Using MACE-MPA-0 in MACE, I looked for the pressure at which the lattice parameter a of La2ZnNiSb4 (P-4m2) equals 4.403 Å to within 0.006 Å. I could only run the calculations at 0, 2, 4 and 8 GPa, so the answer has to come from those settings.

I began with 8 GPa, which gives 4.315 Å.

So far the value was too low. It is well established that pressure usually shortens the lattice parameters, so the next setting to try was 2 GPa, and it gave 4.401 Å. That is close enough to the target of 4.403 Å, so the search ends after two runs.